Our task is to locate the biaxial strain in the (0001) plane that brings the volume per atom of Al3AsPN (P3m1) to 17.77 Å³, within 0.04 Å³, by means of MACE-MPA-0 calculations in MACE 0.3.16. Runs may be carried out at -1, 0, +1 and +2 %, and at no other settings.

Starting at +2 %, we obtain 18.23 Å³.
We know from physics that stretching a crystal usually gives it more volume. With the present value too high, the appropriate next setting is +1 %, and the calculation there gives 17.99 Å³.
A straight line through the last two runs reaches the target at about +0.1 %. The nearest available setting is 0 %, which gives 17.75 Å³.
This value is close enough to 17.77 Å³, and the search is complete after three runs.